### Which of the crystals of space group Fm-3m that contain oxygen has the wanted density

The target is a density of 5.352 g/cm³, within 0.100 g/cm³. There are 15 crystals of space group Fm-3m that contain oxygen to choose from. Each is calculated in turn with PBE in VASP 6.6.1.

The mean atomic mass is known for all candidates. It is listed below.

| candidate | mean atomic mass (u) |
|---|---|
| Ba2ZrPbO6 | 66.9 |
| Ba2HfPbO6 | 75.6 |
| CoPb2TeO6 | 69.7 |
| NaZr2BiO6 | 51.0 |
| NbSnPb2O6 | 72.2 |
| Ba2TiPbO6 | 62.6 |
| BaLaRu2O6 | 57.4 |
| Ba2MgIrO6 | 58.7 |
| TaPb2BiO6 | 90.0 |
| ScHg2SbO6 | 66.4 |
| Sr2NbAgO6 | 47.2 |
| MgGe2TeO6 | 39.3 |
| Ba2ScTaO6 | 59.7 |
| YPb2BiO6 | 80.8 |
| Ba2ZnTeO6 | 56.4 |

Earlier results for crystals of space group Fm-3m that contain oxygen show a trend. Those with a higher mean atomic mass mostly have a higher density. We use this to guide the choice.

For Ba2ZnTeO6, the first candidate, the calculated density is 6.637 g/cm³. The value exceeds the target. MgGe2TeO6, whose mean atomic mass is lower at 39.3 u, is calculated next. It gives 5.376 g/cm³. This matches the target of 5.352 g/cm³. The search stops with this crystal.